### Density of Mg2ZnO3 (P-3m1) as a function of strain along [0001] under uniaxial stress

The aim is to find the strain along [0001] under uniaxial stress at which the density of Mg2ZnO3 (P-3m1) reaches 4.55 g/cm³, within 0.01 g/cm³. Calculations with PBE in VASP 6.6.1 are used to answer this. Calculations are available only at 0, +1, +2 and +3 %, so the question can be answered only for these settings.

At 0 %, the initial calculation yields 4.58 g/cm³. Given that stretching a crystal usually lowers its density, and that the present value is too high, the setting +2 % follows. Its result is 4.52 g/cm³.

A linear estimate based on the last two results gives about +1.0 %. At +1 %, the nearest available setting, the value is 4.55 g/cm³. With this value inside the tolerance, no further runs are needed.